Selection of a crystal with a given net spin moment per atom from crystals of space group Fmmm

Target: net spin moment per atom of 0.823 μB, tolerance 0.090 μB. Candidates: 16 crystals of space group Fmmm. Method: PBEsol. Program: VASP. Calculations are made one candidate at a time.

For each candidate, the volume per atom from earlier calculations is as follows.

| candidate | volume per atom (Å³) |
|---|---|
| MnFe2Co2 | 10.86 |
| MnAlIn | 17.73 |
| FeSiGe | 12.88 |
| MnHg2Pb2 | 25.31 |
| Mn2Fe3Ni7 | 10.85 |
| Mn2Cr | 10.71 |
| Al2Ni3Pt3 | 12.84 |
| Fe3Co2 | 10.86 |
| Rb2Co3S4 | 21.21 |
| Fe3Ni2 | 10.82 |
| FeCoB | 8.51 |
| TaAl2Co | 14.35 |
| CoRu2 | 12.88 |
| Fe4Co | 10.90 |
| TiTaN2O | 11.31 |
| Fe2Co | 10.95 |

The choice is guided by earlier results for crystals of space group Fmmm: in these, the net spin moment per atom is mostly smaller where the volume per atom is larger. Run 1, TaAl2Co: 0.000 μB. Below target. Selecting a smaller volume per atom: Mn2Cr, volume per atom 10.71 Å³, result 0.491 μB. Since the value falls short of the target, the search moves to a smaller volume per atom. FeCoB, at 8.51 Å³, gives 0.913 μB. The value lies within the tolerance around the target of 0.823 μB, so this crystal is the one sought.